# A search among crystals of space group R3 for a target band gap

Which of 10 crystals of space group R3 has a band gap of 2.87 eV, within a tolerance of 0.20 eV? To answer this, the band gap of individual candidates is calculated in turn with LAK in VASP 6.6.1. The calculations were performed on crystal structures that had first been relaxed with PBEsol.

For all candidates, the mean atomic mass is known in advance and is given below.

| candidate | mean atomic mass (u) |
|---|---|
| Sc2AlGaO6 | 28 |
| MnFeBi2O6 | 62 |
| ScAl2BiO6 | 40 |
| MgZn5Te6 | 93 |
| Y2ScInO6 | 43 |
| Sc2TiBiO6 | 44 |
| Li2TaVO6 | 34 |
| ScAlO3 | 24 |
| Mg2HfSnO6 | 44 |
| Li7TaO6 | 23 |

Among crystals of space group R3, a higher mean atomic mass has generally been found to accompany a smaller band gap in earlier results. The selection of candidates is guided accordingly. For Sc2TiBiO6, the first crystal considered, the band gap comes out as 0.76 eV. Since the result falls short of the target, the next candidate is chosen with a lower mean atomic mass. This is Li7TaO6, with a mean atomic mass of 23 u, and its calculation yields 5.20 eV. Linear estimation from the two latest results indicates a mean atomic mass of about 34 u. Of those remaining, Li2TaVO6 (34 u) is the nearest, and it gives 2.85 eV. With this result, the crystal sought has been found, the target of 2.87 eV having been met after three runs.